Worked example: choosing from crystals of space group Fmmm by formation energy

Which of 11 crystals of space group Fmmm has a formation energy of -0.50 eV/atom, to within 0.03 eV/atom? The formation energy is calculated with HSE06 in the unnamed plane-wave code, one candidate at a time. From earlier calculations, the volume per atom of each candidate is already known, as listed below.

| candidate | volume per atom (Å³) |
|---|---|
| ZrTaSi | 17.33 |
| NiCu3O4 | 10.55 |
| HfMoSi | 16.05 |
| InRu2Pb3 | 22.93 |
| TiMoSi | 14.60 |
| In3Ru2Pb | 21.36 |
| Mn3CuO4 | 11.32 |
| NbMoSi | 15.12 |
| TaNbSi | 16.07 |
| TaMoSi | 15.11 |
| ZrMoSi | 16.15 |

Previous results for crystals of space group Fmmm suggest that a larger volume per atom generally accompanies a higher formation energy. The choice of candidate is guided by this.

For the first candidate, InRu2Pb3, we obtain a formation energy of 0.28 eV/atom. The result is above the target. The next candidate should have a smaller volume per atom, and HfMoSi, at 16.05 Å³, gives -0.49 eV/atom. That matches the target of -0.50 eV/atom, so this crystal is the one sought.